# Target minimum direct gap in crystals of space group Cmcm

The question is which of 8 crystals of space group Cmcm reaches a minimum direct gap of 3.591 eV, with a tolerance of 0.100 eV. Candidates are calculated individually with LDA in CP2K 2026.2. The calculations use geometries relaxed earlier with PBEsol. Known values of mean atomic mass for all candidates are listed here.

```
candidate  mean atomic mass (u)
Na2Si2Se5                  55.2
LaAlO3                     42.8
MgTi2O5                    25.0
CdSO4                      34.7
Ag2S                       82.6
Sc2SnO5                    36.1
Sc2InN3                    41.1
NaH2ClO                    15.3
```

The candidates are crystals of space group Cmcm. For such crystals of space group Cmcm, earlier results link a higher mean atomic mass with a smaller minimum direct gap in most cases. The choice relies on this link.

For the first candidate, Na2Si2Se5, the minimum direct gap comes out as 2.345 eV. The result is too low, so the next candidate has a lower mean atomic mass: Sc2SnO5, at 36.1 u. It gives 3.547 eV. This is within the tolerance. The search ends after two runs with this crystal.